At which biaxial strain in the (100) plane does the in-plane stress of ZnSiO3 (Ibam) reach 1.68 GPa, within 0.20 GPa? This is answered here by calculations with PBEsol in VASP 6.6.1. The runs were limited to -2, -1, +1 and +2 %, and any answer has to be chosen from among these settings.

A first calculation at −1 % yields −0.69 GPa.

The value so far is too low. Since more stretching needs more tensile stress, the next setting to try is +1 %, which gives 1.63 GPa.

Since this lies within the tolerance, the search is finished.